## A target effective electron mass among crystals that contain gallium

Here 9 crystals that contain gallium are searched for an effective electron mass of 0.602 mₑ, within 0.020 mₑ, with one candidate at a time calculated by PBEsol in ABINIT. Earlier calculations provide the band gap for every candidate, as collected in the following table.

```
candidate          structure  band gap (eV)
Y2AlGaO6                  R3          4.999
YGaO3       cubic perovskite          2.752
Al2GaIn5N8                Cm          0.561
Ga5As2P3                 R3m          1.024
MgScGaO4                Imma          3.402
GaAs             zinc blende          0.412
AlGa2P2N               I-4m2          0.631
GaAl3As4                P3m1          1.048
YGaN2                  P-4m2          0.385
```

Earlier results for crystals that contain gallium show that those with a larger band gap mostly have a larger effective electron mass, which guides the choice among these candidates.

1. The search starts with YGaN2, which gives 0.221 mₑ.
2. That is too low, so a crystal with a larger band gap comes next: MgScGaO4, whose band gap is 3.402 eV. It gives 0.347 mₑ.
3. With the result below the target, Y2AlGaO6 is chosen for its larger band gap of 4.999 eV. It gives 0.612 mₑ.

Since this is within the tolerance of the target value, this crystal is the one that was looked for, found after three runs.